Among 11 crystals of four elements, we want the one that reaches a formation energy of -1.02 eV/atom, within 0.10 eV/atom. We compute the formation energy with PBEsol in Quantum ESPRESSO, one crystal after another. The table below collects the mean nearest-neighbour distance of each candidate, as earlier calculations give it.

| candidate | structure | mean nearest-neighbour distance (Å) |
|---|---|---|
| Zr2SiGeO8 | Imm2 | 1.8592 |
| Sr2NbAlO6 | Fm-3m | 2.0819 |
| Zn5PbSe3S3 | Cm | 2.3806 |
| LiHf2AlO6 | Pmm2 | 1.9653 |
| ScVSi2Ge2 | Amm2 | 2.5517 |
| TaW2Si3Ge3 | I4mm | 2.6471 |
| ZrHfSi2O8 | P-4m2 | 1.8265 |
| Na2LiCuSe2 | P-6m2 | 2.6265 |
| AlGaSbN | Pmm2 | 2.1336 |
| Ti4Sn2CN | P-3m1 | 2.3092 |
| Li2NbBiSe6 | R-3 | 2.5955 |

For crystals of four elements, earlier results tell us something useful: when the mean nearest-neighbour distance is larger, the formation energy is mostly higher too. So we let the mean nearest-neighbour distance steer the search. Our first calculation, for LiHf2AlO6, gives a formation energy of -2.93 eV/atom. The result is below the target, so we go for a larger mean nearest-neighbour distance. With Zn5PbSe3S3, at 2.3806 Å, we get -0.61 eV/atom. Fitting a straight line to the last two results, we land at a mean nearest-neighbour distance of roughly 2.3072 Å. Among those left, Ti4Sn2CN is closest with 2.3092 Å, and it gives -1.04 eV/atom. This crystal meets -1.02 eV/atom, and we need to look no further.